Matching a required density within a set of crystals of space group P6_3/mmc

The task was to find which of 11 crystals of space group P6_3/mmc has a density of 3.805 g/cm³, within 0.200 g/cm³. The density was calculated for one candidate at a time with PBE in VASP. For all candidates, the mean atomic mass was available beforehand, as listed below.

```
candidate	mean atomic mass (u)
Cd2TeO	92.10
GaAsSe3	76.31
Sr3Ru	90.98
AlNi4	52.35
CdS	72.23
Sb2Se3	96.09
LiBe3	8.49
Ca3P	37.80
Li3Lu	48.95
EuZnGe	96.66
Rh2O	73.94
```

Earlier results for crystals of space group P6_3/mmc showed that those with a higher mean atomic mass mostly had a higher density. This trend was used to choose the next candidate.

A first calculation for Ca3P returned 2.210 g/cm³.

With the result too low, the search moved to a higher mean atomic mass: AlNi4 (52.35 u), which gave 7.540 g/cm³.

A straight-line estimate through the two latest results pointed to a mean atomic mass near 42.15 u. Among the candidates left, Li3Lu (48.95 u) was closest. Its result was 3.645 g/cm³.

The requirement was met, and no further crystals were examined.